Calculations with r2SCAN+D3(BJ) in VASP are used to track down the biaxial strain in the (001) plane at which the density of Ti2Sn3Se5S5 (Cm) comes to 4.71 g/cm³, allowing a margin of 0.01 g/cm³. Because runs can only be performed at 0, +1.5, +3 and +4.5 %, the question comes down to choosing among these settings.

Starting at 0 %, the calculation returns 4.79 g/cm³.

So far the result is too high. Physics offers a guide here: stretching a crystal usually lowers its density. Following that hint, the next run uses +1.5 % and yields 4.71 g/cm³.

This is within the tolerance of the target value, so no further runs are needed.